### Results of the electron affinity search over films that contain tellurium

Among 11 films that contain tellurium, I looked for one with an electron affinity of 3.543 eV, within 0.040 eV, calculating one at a time with HSE06@PBE in GPAW. Relaxation of the structures was done earlier, with r2SCAN.

From calculations done before, the band gap of each candidate is as follows:

```
candidate          crystal structure    film  band gap (eV)
ZnCd2TeSe2(11-20)               P3m1   4.4 Å           2.78
Ge2TeSe(010)                      Cm   6.1 Å           1.19
GeSn2Te2Se(11-20)               P3m1   4.3 Å           1.36
ZnCdTe2(11-20)                  P3m1   4.4 Å           3.19
ZnCdHgTe3(100)                  Imm2   9.0 Å           1.77
TlAgTe(010)                     Pnma   9.7 Å           1.52
MgPbTeSe(11-20)                  R3m   4.3 Å           2.57
Cd2TeSe(100)                  Pmn2_1   4.5 Å           2.66
Cd3TeSe2(10-10)               P6_3mc   7.6 Å           1.76
AgInTe2(110)                   I-42d   4.5 Å           2.37
Cd6TeS5(100)                      C2  18.9 Å           1.90
```

The guide here was a trend from earlier results for films that contain tellurium, in which a larger band gap mostly comes with a smaller electron affinity. ZnCd2TeSe2(11-20) came first and gave 3.390 eV. That is too low, so the next candidate needed a smaller band gap: MgPbTeSe(11-20), with 2.57 eV. It gave 3.066 eV. For MgPbTeSe(11-20) the result went the opposite way from what the band gap suggested, so the band gap is not the only factor. With the result too low, Cd6TeS5(100) came next because of its smaller band gap (1.90 eV). It gave 4.344 eV. Drawing a straight line through the last two points suggests a band gap of roughly 2.32 eV. The closest remaining candidate is AgInTe2(110), at 2.37 eV, which gave 3.557 eV. This one fits, and the search ended after four runs.